## Matching a target Debye temperature among crystals that contain titanium

Which of 16 crystals that contain titanium has a Debye temperature of 128.34 K, within 10.00 K? The Debye temperature is calculated with MACE-MPA-0 in MACE 0.3.16, one candidate at a time.

The volume per atom of each candidate is known from earlier calculations:

| candidate | structure | volume per atom (Å³) |
|---|---|---|
| ZrTi2NbN4 | P4mm | 10.728 |
| HfTiNb2Si4 | R3m | 17.086 |
| Ti2Co7Mo4 | R3m | 12.739 |
| Sr3Ti2SnO9 | P-3m1 | 12.738 |
| HfTiCN | P3m1 | 11.131 |
| Ba2TiSiO6 | Fm-3m | 12.060 |
| TiSn3O8 | C222 | 13.522 |
| Cs2TiCl6 | Fm-3m | 33.060 |
| TiFeCoNi | Pmm2 | 12.342 |
| Nd2TiAlO6 | P4/mmm | 11.542 |
| TiWSiC | R3m | 12.868 |
| HfTi2CrN4 | Pmmm | 9.838 |
| Ti2Co3Si3Ge | Amm2 | 13.129 |
| Ti2Co3PtIr2 | C2/m | 13.500 |
| TiPdSi | P4/nmm | 15.648 |
| Ba2Ti2S5O | I4/mmm | 21.016 |

To choose among the candidates, we use what earlier results show for crystals that contain titanium: a larger volume per atom mostly comes with a lower Debye temperature. The first candidate is HfTi2CrN4, with a Debye temperature of 551.02 K. Since the value lies above the target, we take Ba2Ti2S5O, whose volume per atom is larger at 21.016 Å³. Its result is 378.71 K. The result is too high. We move to a crystal with a larger volume per atom, Cs2TiCl6 (33.060 Å³), which gives 124.37 K. Since this lies within the tolerance, the search ends with this crystal.